The task is to set the pressure so that the lattice parameter b of SnH20Se2C8Cl4 (P2_1/c) is 11.36 Å, give or take 0.02 Å. We use rVV10 calculations in the unnamed plane-wave code. Only the following settings are possible for the runs: 0, 0.5, 1 and 2 GPa.

We start at 0.5 GPa. The result is 11.25 Å. The value so far is too low. We know that pressure usually shortens the lattice parameters. So the next run used 0 GPa. It gave 11.37 Å. This is within the tolerance of the target, so the search ends.